### Finding a target maximum zone-centre phonon frequency without LO shift within crystals of three elements

Which of 8 crystals of three elements has a maximum zone-centre phonon frequency without LO shift of 545.43 cm⁻¹, within 20.00 cm⁻¹? The maximum zone-centre phonon frequency without LO shift is calculated for one candidate at a time with CHGNet 0.3.0 in the chgnet package.

The volume per atom of each candidate is known from earlier calculations and is listed in the following table.

```
candidate             volume per atom (Å³)
Be2PtRu (P4/mmm)                     11.12
AlInAs2 (R3m)                        26.29
FeSbO4 (I4_1md)                      11.52
MgCuO2 (P3m1)                        11.87
HfGeO4 (R-3m)                        10.20
Sr2ZrO4 (I4/mmm)                     16.02
YPtBi (half-Heusler)                 25.78
Ga2InN3 (I-4m2)                      12.97
```

In crystals of three elements, as earlier results show, those with a larger volume per atom mostly have a lower maximum zone-centre phonon frequency without LO shift. The search is directed accordingly.

The search begins with YPtBi. Its maximum zone-centre phonon frequency without LO shift is 106.55 cm⁻¹. With the result below the target, we continue with FeSbO4, whose volume per atom is smaller at 11.52 Å³. It gives 665.94 cm⁻¹. From the last two results, a linear estimate suggests a volume per atom of about 14.59 Å³. We therefore calculate Sr2ZrO4, whose volume per atom of 16.02 Å³ is the closest left, and obtain 544.23 cm⁻¹. This crystal is therefore the one that was sought, and the search ends after three runs.